**Adjusting the pressure to set the lattice parameter a of LiICl2 (R-3m)**

At which pressure does the lattice parameter a of LiICl2 (R-3m) reach 6.684 Å, within 0.040 Å? We answer this with PBE+D3(BJ) calculations in GPAW. Runs can be carried out at 0, 1.5, 3 and 4.5 GPa but not in between or beyond these settings.

Our first run is at 4.5 GPa and gives 5.950 Å.

So far the value is too low. Since pressure usually shortens the lattice parameters, the next run moves to the side that this points to, with 1.5 GPa, and gives 6.311 Å.

The last step went the right way but not far enough, so we continue to 0 GPa. It gives 6.683 Å.

With the result inside the tolerance around the target of 6.684 Å, the search is complete.